There are 12 crystals that contain oxygen to choose from, and the goal is a minimum direct gap of 3.5 eV within 0.1 eV. Candidates are calculated in turn with HSE03 in VASP 6.6.1. Before these calculations, the structures had been relaxed with PBEsol.

The following list gives the mean atomic mass of each candidate, known in advance.

| candidate | mean atomic mass (u) |
|---|---|
| AlI3O9 (P6_3) | 42.4 |
| KZr2BiO6 (P4/mmm) | 52.7 |
| PbTiO3 (R3m) | 60.6 |
| BaTi2PbO6 (Amm2) | 53.6 |
| Mg2CrMoO8 (Amm2) | 27.0 |
| Zr2HfSiO8 (I-42m) | 43.1 |
| MgTiB2O6 (R-3) | 19.0 |
| ScAlGa2O6 (R3) | 30.7 |
| TaNbAg2O6 (R-3) | 58.6 |
| PbTiO3 (cubic perovskite) | 60.6 |
| Ca2VBO6 (R3) | 23.8 |
| CeGeO4 (I4_1/a) | 46.1 |

Earlier results for crystals that contain oxygen show that those with a higher mean atomic mass mostly have a smaller minimum direct gap. That guides the choice of the next candidate.

1. First up is KZr2BiO6. Its minimum direct gap comes out at 3.8 eV.
2. The result is above the target, so I moved to a crystal with a higher mean atomic mass, namely TaNbAg2O6 at 58.6 u. It gives 2.6 eV.
3. Linearly, the last two results point to a mean atomic mass near 54.2 u. The next candidate is BaTi2PbO6, whose mean atomic mass of 53.6 u is nearest, and it gives 3.5 eV.

With this result inside the tolerance, the search is complete after three runs.